### Dependence of the lattice parameter c of YNbO4 (P-4m2) on the pressure

At what pressure does the lattice parameter c of YNbO4 (P-4m2) come to 5.347 Å, within 0.007 Å? To find out, calculations were run with PBEsol in VASP 6.6.1. Calculations are available only at the settings 0, 4, 8 and 12 GPa.

The first run, at 12 GPa, gives 5.199 Å.

The value so far is too low. Since pressure usually shortens the lattice parameters, the next run used 8 GPa, which gave 5.242 Å.

A straight line fitted to the previous two runs crosses the target at about -1.8 GPa. The next calculation uses the closest available setting, 0 GPa, and yields 5.346 Å.

The result falls within the tolerance, which ends the search after three runs.